Matching a wanted surface energy within films that contain palladium

Which of 9 films that contain palladium has a surface energy of 1.79 J/m², within 0.02 J/m²? We answer this one candidate at a time. Each calculation uses EAM in LAMMPS.

The mean nearest-neighbour distances below are taken from earlier calculations, one per candidate.

| candidate | crystal structure | film | mean nearest-neighbour distance (Å) |
|---|---|---|---|
| Fe3CoNiPd(010) | Cm | 7.2 Å | 2.51 |
| FeNi2Pd(100) | I4/mmm | 5.4 Å | 2.54 |
| Fe3Co3NiPd2(10-10) | P31m | 7.7 Å | 2.48 |
| TiAgPd2(100) | Pmmn | 6.9 Å | 2.77 |
| Au3Pd(100) | I4/mmm | 6.1 Å | 2.76 |
| Fe3Co2Pd(100) | Cmmm | 6.0 Å | 2.45 |
| FeCoPd(110) | I4mm | 5.8 Å | 2.50 |
| Ni4Pd(100) | C2/m | 3.6 Å | 2.45 |
| Pd3Pt2(001) | Immm | 13.9 Å | 2.69 |

We limit the rule to films that contain palladium. For these, earlier results show that a larger mean nearest-neighbour distance mostly means a lower surface energy. The next candidate is chosen accordingly. First candidate: Fe3Co3NiPd2(10-10), with a surface energy of 1.91 J/m². The value is too high. We choose FeNi2Pd(100), whose mean nearest-neighbour distance is larger, at 2.54 Å. It returns 1.70 J/m². Draw a straight line through the last two points. It meets the target near a mean nearest-neighbour distance of 2.51 Å. Fe3CoNiPd(010) is closest, at 2.51 Å, and yields 1.73 J/m². The value is too low. We choose FeCoPd(110), whose mean nearest-neighbour distance is smaller, at 2.50 Å. It returns 1.79 J/m². Target reached: FeCoPd(110) gives 1.79 J/m². In total, four runs were made.